Calculations with PBE+D3(BJ), run in GPAW, were used to find the biaxial strain in the (0001) plane that brings the mean nearest-neighbour distance of Ga4TeSeS2 (P3m1) to 2.421 Å, allowing a deviation of 0.001 Å. For this question the available runs cover -3.6, -2.4, -1.2 and 0 % only.

At 0 %, the starting point, the calculation yields 2.450 Å.

The value so far is too high, and since stretching a crystal usually moves its atoms apart, the next setting to try is −1.2 %, which gives 2.441 Å.

By a linear estimate from the last two runs, the target should lie near −3.9 %. Using the closest available setting, −3.6 %, gives 2.421 Å.

This result lies within the tolerance, and the search ends.